## Finding the biaxial strain in the (010) plane at which NiCu4AgSn2 (Pm) reaches a target volume per atom

To find the biaxial strain in the (010) plane that brings the volume per atom of NiCu4AgSn2 (Pm) to 14.192 Å³ (tolerance 0.020 Å³), we ran a series of PBEsol calculations in VASP. Only the settings -1, 0, +1 and +2 % are accessible in the present set of runs.

We started at 0 %, which gives 14.343 Å³. At this stage the result was too high. It is known that stretching a crystal usually gives it more volume, so -1 % was chosen next, giving 14.202 Å³. No further settings were tried, as this value falls within the tolerance. The search thus required two runs.